The target is a change in volume per atom of -12.480 % for Bi2SO2 (Pnnm). A deviation of up to 0.500 % is acceptable. We change the pressure and calculate with r2SCAN in the unnamed plane-wave code. Keep in mind that only a few settings are available. They are 4, 8, 12 and 16 GPa.

We begin at 8 GPa. The first run gives -8.817 %. The result is above the target. We do not yet know the direction to move. We try 16 GPa and get -13.677 %. The target lies between the results at 8 GPa and 16 GPa. So we try 12 GPa, which lies between them. It gives -11.427 %. The settings 12 GPa and 16 GPa are neighbours. The target of -12.480 % lies between their results. Neither result is within the tolerance, though. The closer one is 12 GPa, with -11.427 %. A straight line between the two results reaches the target at about 13.9 GPa.